Goal: a minimum direct gap of 1.9 eV, with a tolerance of 0.1 eV. Candidates: 16 films with (110) faces that contain nitrogen. Method: PBEsol in the unnamed plane-wave code, one crystal per run.

Candidates and their mean nearest-neighbour distance, from earlier calculations:

```
candidate        crystal structure                     film  mean nearest-neighbour distance (Å)
Cd2Ge2As3N(110)                  –    8 Å, N at the surface                                 2.21
YSc4GaN6(110)                    –   9 Å, Ga at the surface                                 2.16
YScInN3(110)                  I4mm                    9.4 Å                                 2.23
YSc4AlN6(110)                    –   9 Å, Al at the surface                                 2.11
In2PN(110)                  Pmc2_1                   16.6 Å                                 2.23
AlGa2N3(110)                     –  10 Å, Al at the surface                                 1.88
Mg2SbN3(110)                Cmc2_1                   10.2 Å                                 1.99
YSc3InN5(110)                 I4mm                    4.6 Å                                 2.16
HfNF(110)             half-Heusler                   12.7 Å                                 2.15
ZnCN2(110)                   I-42d                   15.5 Å                                 1.40
ScGa2N3(110)                     –  10 Å, Sc at the surface                                 1.95
Ba3ZnN2O(110)               P4/mmm                   14.4 Å                                 2.25
YSc2N3(110)                 I4/mmm                    4.6 Å                                 2.15
YSc4InN6(110)                    –   9 Å, In at the surface                                 2.21
LiGe2N3(110)                Cmc2_1                   14.3 Å                                 1.85
ScN(110)               zinc blende                   10.3 Å                                 2.05
```

The choice rests on earlier results for films with (110) faces that contain nitrogen. There, the minimum direct gap is mostly smaller where the mean nearest-neighbour distance is larger. Starting with LiGe2N3(110) gives 2.6 eV. The last result is above the target, so the search moves to a larger mean nearest-neighbour distance. Mg2SbN3(110), with 1.99 Å, gives 1.2 eV. A straight line through the last two results puts the target at a mean nearest-neighbour distance of about 1.92 Å. Closest among those left is ScGa2N3(110) (1.95 Å), which gives 1.2 eV. Too low. A crystal with a smaller mean nearest-neighbour distance comes next: AlGa2N3(110), at 1.88 Å. It gives 1.9 eV. That matches 1.9 eV within the tolerance, so this is the crystal.